Among 8 crystals that contain aluminium, the aim is to find one whose volume per atom equals 9.14 Å³ to within 0.60 Å³. Candidates are calculated one after another with r2SCAN+D3(BJ) in VASP.

The candidates and their known mean atomic mass are listed in the table below.

```
candidate   structure  mean atomic mass (u)
AlInAs2         P-4m2                 72.91
AlB7N8           Pmm2                 13.42
AlIn4As3P2        R3m                 77.30
ZnAl2O4        spinel                 26.19
AlB3AsN3         Pmm2                 22.04
Al3GaSb2P2      P-4m2                 57.02
AlGaIn2N4       P-42m                 47.80
AlGa2BAs4        Pmm2                 59.62
```

Earlier results for crystals that contain aluminium show that those with a higher mean atomic mass mostly have a larger volume per atom. This guides the choice of candidates.

1. The first candidate is AlGa2BAs4, with a volume per atom of 24.08 Å³.
2. Too high a value calls for a lower mean atomic mass, so AlB3AsN3 (22.04 u) follows. It gives 11.88 Å³.
3. The last two results, joined by a straight line, point to a mean atomic mass of about 13.60 u. AlB7N8, with 13.42 u, is the closest remaining candidate and gives 9.56 Å³.

This crystal matches the target 9.14 Å³, so the search stops here after three runs.